**Ca3Se2S (P-6m2): finding the thickness of a film with (11-20) faces that gives a chosen electron affinity**

Which thickness of a film with (11-20) faces brings the electron affinity of Ca3Se2S (P-6m2) to 2.529 eV, within 0.020 eV? Calculations with PBE, carried out in VASP, settle this. The settings open to calculation are 4.1, 6.1, 8.2 and 10.2 Å.

We begin at 6.1 Å. The result is 2.605 eV.

The result lies above the target. A single run cannot reveal the trend, so the next run is at 10.2 Å. The value there is 2.457 eV.

The runs at 6.1 Å and 10.2 Å lie on either side of the target. We therefore calculate at 8.2 Å, obtaining 2.531 eV.

The tolerance is satisfied. The search therefore ends.